Suppose we need a crystal with a surface energy of 0.811 J/m², within 0.040 J/m², from a set of 11 films with (110) faces that contain gold. Calculations with SevenNet-l3i5 in SevenNet 0.13.0 are done for one candidate after another. Earlier calculations provide the mean nearest-neighbour distance of each candidate, and we list these values here.

| candidate | crystal structure | film | mean nearest-neighbour distance (Å) |
|---|---|---|---|
| ScAuSn(110) | half-Heusler | 20.7 Å | 2.79 |
| AuPt(110) | P4/mmm | 7.9 Å | 2.76 |
| TiCoAuMo(110) | P4mm | 4.5 Å | 2.50 |
| AuPd(110) | P4/nmm | 8.1 Å | 2.76 |
| CsNaAu2(110) | P4/mmm | 8.3 Å | 3.18 |
| MnAu2(110) | I4/mmm | 11.8 Å | 2.79 |
| AuO(110) | P2_1/c | 10.9 Å | 2.03 |
| TiAu(110) | Pmma | 4.9 Å | 2.63 |
| Al2Au(110) | antifluorite | 8.6 Å | 2.60 |
| VAu4(110) | I4/m | 4.6 Å | 2.76 |
| AuSn4(110) | Ccce | 5.8 Å | 2.83 |

In earlier results for films with (110) faces that contain gold, the mean nearest-neighbour distance and the surface energy mostly move in opposite directions, those with a larger mean nearest-neighbour distance having a lower surface energy. We follow this trend in choosing. We begin with Al2Au(110), which gives 0.982 J/m². The value lies above the target, so the next candidate should have a larger mean nearest-neighbour distance. We choose AuPt(110) (2.76 Å) and obtain 1.266 J/m². Here the rule of thumb fails: AuPt(110) lies further from the target, which shows that the mean nearest-neighbour distance is not the only factor. Being above the target, this points to a larger mean nearest-neighbour distance, so we try CsNaAu2(110) at 3.18 Å. It yields 0.154 J/m². Following a straight line through the previous two results leads to a mean nearest-neighbour distance of about 2.93 Å, so the next candidate is AuSn4(110), at 2.83 Å. It gives 0.183 J/m². That falls short, so a crystal with a smaller mean nearest-neighbour distance is next. For ScAuSn(110), with a mean nearest-neighbour distance of 2.79 Å, we find 0.791 J/m². This crystal is the one we were looking for, found after five runs.